### Films that contain barium: screening for a given ionisation energy

I looked for a crystal among 11 films that contain barium with an ionisation energy of 6.45 eV, give or take 0.10 eV. Each candidate was calculated in turn with HSE06@PBE in GPAW 26.7.0. Before these calculations, the structures had been relaxed with PBEsol.

I collected the band gap of the candidates from earlier calculations in this table:

```
candidate        crystal structure                     film  band gap (eV)
BaPbH2Cl2(100)                   –   9 Å, Pb at the surface            2.9
BaCa2As2(100)               Cmc2_1                    4.6 Å            1.3
Ba3Ca2S5(110)                    –  11 Å, Ca at the surface            2.5
BaS(110)                         –  11 Å, Ba at the surface            2.6
Ba2CdAs2(100)               Cmc2_1                    6.8 Å            1.3
BaCa2S3(11-20)               P-3m1                    4.1 Å            3.7
Ba3BrCl5(10-10)                  –  14 Å, Br at the surface            5.7
BaSrH2Cl2(100)                   –   9 Å, Sr at the surface            5.1
Ba2SnO4(001)                I4/mmm                   19.9 Å            4.0
BaSnS2(010)                 P2_1/c                    6.0 Å            2.7
BaSrNF(11-20)                  R3m                    7.7 Å            1.5
```

Earlier results for films that contain barium show that those with a larger band gap mostly have a higher ionisation energy. I used this to guide the choice.

1. I began with Ba2CdAs2(100) and got 3.82 eV.
2. Since the result is below the target, I picked Ba2SnO4(001), with a larger band gap of 4.0 eV. Its result is 5.02 eV.
3. Below the target, so I went to a larger band gap. Ba3BrCl5(10-10) (5.7 eV) gives 7.79 eV.
4. Linear estimate: band gap of about 4.9 eV. Nearest candidate left: BaSrH2Cl2(100) (5.1 eV), result 6.34 eV.

After four runs, the search ends without a match. Going by the results so far and the rule I used to pick candidates, the crystal I am after should have a band gap between 5.1 eV and 5.7 eV, but none of the untried candidates falls in that range. The closest I got was BaSrH2Cl2(100), at 6.34 eV.